# Finding a crystal with the right minimum direct gap among crystals of two elements

Here we search 15 crystals of two elements for one with a minimum direct gap of 8.534 eV, with a tolerance of 0.200 eV. Each step is a PBE0@PBE calculation in GPAW for a single candidate. The geometry of each crystal comes from an earlier relaxation with r2SCAN, a separate method. Each candidate's mean atomic mass is known in advance and appears in the table.

```
candidate          mean atomic mass (u)
Si7Ge (I-42m)                     33.65
SnC (P3m1)                        65.36
Nb2O5 (Pmmn)                      37.97
AlN (zinc blende)                 20.49
Si2Sn (Imm2)                      58.29
Y2O3 (P2_1/m)                     45.16
HgSe (P3_221)                    139.78
SiO2 (P6_422)                     20.03
ZrO2 (P4_2/nmc)                   41.07
Ga2O3 (Cmcm)                      37.49
WO3 (P4/nmm)                      57.96
ZrO2 (Pca2_1)                     41.07
BaH2 (fluorite)                   46.45
WO3 (P4/ncc)                      57.96
GaN (zinc blende)                 41.87
```

For crystals of two elements, earlier results suggest that a higher mean atomic mass usually goes with a smaller minimum direct gap. This helps us decide which candidate to try.

We start with Nb2O5. The calculation gives 5.605 eV. We are below the target, so we go to SiO2, whose mean atomic mass of 20.03 u is lower. This gives 8.488 eV. This lies within the tolerance, so the search ends with this crystal.